We look for a crystal with a longitudinal speed of sound of 7.4 km/s, give or take 0.2 km/s, among 15 crystals that contain magnesium. The longitudinal speed of sound is computed for one candidate after another, with LDA in GPAW. From earlier calculations, the mean nearest-neighbour distance is already known for every candidate:

| candidate | mean nearest-neighbour distance (Å) |
|---|---|
| CsRbMgSe2 (P-4m2) | 2.9602 |
| MgNi2Sn (Heusler) | 2.6035 |
| Na4MgZn3As4 (I-42m) | 2.6846 |
| Mg2PI (R-3m) | 2.7030 |
| MgZnGe2O6 (R3) | 1.8896 |
| MgHgS2 (P-4m2) | 2.4457 |
| MgSe (rock salt) | 2.6950 |
| Mg3ZnO4 (Pm-3m) | 2.0874 |
| Mg4AuRh3 (Im-3m) | 2.6719 |
| BaMg2Bi2 (P-3m1) | 3.0353 |
| MgNi2Sb (Heusler) | 2.6055 |
| MgZn2Se3 (Imm2) | 2.4280 |
| MgNiAs (half-Heusler) | 2.4498 |
| Mg3PbSe4 (Pm-3m) | 2.8090 |
| RbMg4As2P (P4/mmm) | 2.7297 |

For crystals that contain magnesium, earlier calculations suggest that the mean nearest-neighbour distance and the longitudinal speed of sound tend to move in opposite directions: a larger mean nearest-neighbour distance mostly means a lower longitudinal speed of sound. That guides which candidate to try.

The search begins with MgSe. Its longitudinal speed of sound is 5.5 km/s. That is too low, so a crystal with a smaller mean nearest-neighbour distance is next: MgZn2Se3, whose mean nearest-neighbour distance is 2.4280 Å. It gives 4.5 km/s. The step to MgZn2Se3 went against expectations and away from the target. The mean nearest-neighbour distance alone does not decide the outcome, and we continue from here. Since the result is too low, a candidate with a smaller mean nearest-neighbour distance is chosen. MgZnGe2O6 has a mean nearest-neighbour distance of 1.8896 Å and gives 7.4 km/s. This crystal meets the requirement, which finishes the search after three runs.